**Volume per atom of Li4ScNbN4 (P2/m) as a function of strain along [100] under uniaxial stress**

This section determines, by PBEsol calculations in VASP 6.6.1, the strain along [100] under uniaxial stress that brings the volume per atom of Li4ScNbN4 (P2/m) to 9.376 Å³ within 0.010 Å³. Calculations are available only at the following settings: -3, -2, -1 and 0 %.

At -1 % the calculation yields 9.312 Å³.

The setting 0 % is chosen next, since the value so far is too low and stretching a crystal usually gives it more volume. The calculation at 0 % gives 9.380 Å³.

With this result the target of 9.376 Å³ is reached within the tolerance, and the search stops.

Exact 9.376 Å³: about -0.06 %, by interpolation between runs.